**Picking one of the crystals of three elements by its transverse speed of sound**

The task is to find which of 11 crystals of three elements reaches a transverse speed of sound of 1.44 km/s ±0.06 km/s. Candidates are run one by one with SevenNet-0 in SevenNet. Each candidate's volume per atom, from earlier calculations:

\begin{tabular}{lrr}
\hline
candidate & structure & volume per atom (Å³) \\
\hline
Ta6CN2 & P-31m & 13.7 \\
SiGe6Pb & Amm2 & 25.8 \\
Zr2InC & P6\_3/mmc & 18.6 \\
Bi2SeO6 & Ccce & 14.4 \\
CsSrH3 & cubic perovskite & 23.7 \\
Fe2CoPd & P-6m2 & 13.3 \\
Y3InN4 & R-3m & 14.4 \\
ZrHfN2 & P4/nmm & 12.0 \\
CsGaCl3 & Fm-3m & 29.8 \\
LuTaO4 & Cmmm & 13.0 \\
Cd6TeSe5 & P3m1 & 31.0 \\
\hline
\end{tabular}

Going by past results for crystals of three elements, those with a larger volume per atom mostly show a lower transverse speed of sound, and the candidate is chosen accordingly.

1. The first candidate is Ta6CN2, with a transverse speed of sound of 2.29 km/s.
2. Above the target. A larger volume per atom is tried with CsSrH3 (23.7 Å³), which gives 2.09 km/s.
3. Too high. A larger volume per atom should help, so Cd6TeSe5 (31.0 Å³) comes next and yields 1.46 km/s.

So this one matches 1.44 km/s, and the search ends here.